For La2MgTiO6 (P2_1/c), the strain along [100] under uniaxial stress is varied until the band gap comes within 0.01 eV of 3.19 eV, with each setting calculated in Quantum ESPRESSO at the PBEsol level. No setting other than -1.6, -0.8, 0, +0.8 and +1.6 % can be used in a run.

Starting at 0 %, the first result is 3.27 eV. With the value too high and the direction unknown, the next run is placed at −0.8 %, where 3.30 eV is found.

From a linear estimate based on the last two results, the target is expected near +2.13 %. The closest setting that can be used is +1.6 %, where 3.19 eV is obtained. With this result inside the tolerance, the search is complete after three runs.